**Choosing the biaxial strain in the (100) plane that gives GeSnO4 (P2/c) a wanted mean nearest-neighbour distance**

We look for the biaxial strain in the (100) plane at which GeSnO4 (P2/c) has a mean nearest-neighbour distance of 1.8931 Å. A deviation of up to 0.0010 Å is accepted. The calculations use PBEsol in the unnamed plane-wave code. We can run calculations at the following settings only: -3.6, -2.4, -1.2 and 0 %.

The search starts at 0 %. The result is 1.9114 Å. The current value is too high. From physics, stretching a crystal usually moves its atoms apart. The search therefore moves to -1.2 %. This run gives 1.9023 Å. A linear estimate from the last two runs puts the target near -2.4 %. The closest setting that can be used is -2.4 %. The run there gives 1.8935 Å. This is within the tolerance of the target. The search stops here.